The search covers 10 crystals with the cubic perovskite structure, with a target maximum zone-centre phonon frequency without LO shift of 591.19 cm⁻¹ and a tolerance of 20.00 cm⁻¹. Calculations are made with PET-MAD-S 1.6 in UPET, one candidate at a time. The bulk modulus of each candidate is known from earlier calculations and is listed below.

| candidate | bulk modulus (GPa) |
|---|---|
| SrZrO3 | 158 |
| RbHgCl3 | 32 |
| SrTiO3 | 176 |
| ZnTlF3 | 81 |
| RbPbI3 | 17 |
| KBaF3 | 48 |
| HfPbO3 | 177 |
| SrHfO3 | 167 |
| KGeI3 | 19 |
| SnPbO3 | 166 |

Earlier results for crystals with the cubic perovskite structure show that those with a higher bulk modulus mostly have a higher maximum zone-centre phonon frequency without LO shift. This is used to guide the choice of candidates.

RbHgCl3 is calculated first, giving 234.84 cm⁻¹.

This is too low, so a crystal with a higher bulk modulus is taken next: SrZrO3, with 158 GPa. It gives 556.75 cm⁻¹.

The linear estimate based on the last two results is a bulk modulus of 171 GPa. SrHfO3, with 167 GPa, is the closest candidate left, and 588.50 cm⁻¹ is obtained.

The target of 591.19 cm⁻¹ is met by SrHfO3 at 588.50 cm⁻¹ after three runs.